Searching crystals that contain strontium for a given Young's modulus

Using PBEsol calculations in the unnamed code, one crystal at a time, we look among 13 crystals that contain strontium for a Young's modulus of 71.3 GPa, within 7.0 GPa.

The table below lists, for each candidate, the mean nearest-neighbour distance obtained in earlier calculations.

| candidate | structure | mean nearest-neighbour distance (Å) |
|---|---|---|
| SrGa3Pt | I4mm | 2.65 |
| Ba2SrS3 | Immm | 3.07 |
| Sr3SeS2 | P-3m1 | 3.01 |
| SrCa2F6 | P-3m1 | 2.35 |
| BaSrCa2Sb2O | I4mm | 2.78 |
| SrCaNb2O6 | Fm-3m | 2.17 |
| SrHfC4 | C2/m | 1.69 |
| Na2SrCdSb2 | Pmc2_1 | 3.07 |
| SrZnSO | Cmcm | 2.22 |
| Sr3TeO6 | R-3 | 2.10 |
| SrTi2PbO6 | Pmm2 | 2.02 |
| SrMg2ZnIn | I4mm | 2.88 |
| SrTi2GeO6 | P4/mmm | 2.09 |

Earlier results for crystals that contain strontium show that mean nearest-neighbour distance and Young's modulus mostly move in opposite directions, so that a larger mean nearest-neighbour distance tends to go with a smaller value of Young's modulus. We use this to guide the choice among the candidates.

Beginning with SrHfC4, we find 132.1 GPa.

This is too high, so we turn to a crystal with a larger mean nearest-neighbour distance: Sr3TeO6, whose mean nearest-neighbour distance is 2.10 Å. It gives 110.5 GPa.

If the last two results are joined by a straight line, the target falls at a mean nearest-neighbour distance of about 2.84 Å. The remaining candidate closest to this is SrMg2ZnIn, with 2.88 Å, and we find 35.7 GPa.

A linear estimate from the last two points places the target at a mean nearest-neighbour distance of roughly 2.51 Å. We therefore take SrGa3Pt (2.65 Å), the nearest of those left, and obtain 84.5 GPa.

From a linear estimate through the last two results, the target should lie at a mean nearest-neighbour distance near 2.71 Å. Of the candidates still open, BaSrCa2Sb2O at 2.78 Å is nearest. It gives 72.3 GPa.

The result meets the condition, so this is the crystal sought, found after five runs.